Using r2SCAN+rVV10 in VASP, we calculate the mean nearest-neighbour distance of 12 crystals of three elements one by one until one reaches 1.86 Å, within 0.03 Å.

For all candidates the mean atomic mass is known beforehand. The table below gives it.

```
candidate,structure,mean atomic mass (u)
ScB2N3,Cmcm,18.1
ZrSiGe2,P-4m2,66.1
Ta3W2C5,R-3m,97.1
WTeS,P3m1,114.5
ZrHf5N6,C2/m,89.0
WSnS4,P2/m,71.8
TaSi2C3,P3m1,45.5
PbTiO3,R3m,60.6
SnPS3,R-3,49.2
FeCo2Ni,C2/m,58.1
K2PtC2,P-3m1,59.5
MnNi6Sn,P4/mmm,65.7
```

To choose among the candidates, we use what earlier results for crystals of three elements show: a higher mean atomic mass mostly comes with a larger mean nearest-neighbour distance. The first candidate is Ta3W2C5, with a mean nearest-neighbour distance of 2.20 Å. That is too high, so the next candidate has a lower mean atomic mass: ZrSiGe2, with 66.1 u. It gives 2.48 Å. The result for ZrSiGe2 moved away from the target, against the rule of thumb, so the mean atomic mass is not all that counts. The search continues. Since the result lies above the target, we turn to a crystal with a lower mean atomic mass. This is ScB2N3, at 18.1 u, and it gives 1.57 Å. That is too low, so the next candidate has a higher mean atomic mass: TaSi2C3, with 45.5 u. It gives 1.85 Å. This crystal is the one that was looked for, so the search ends here.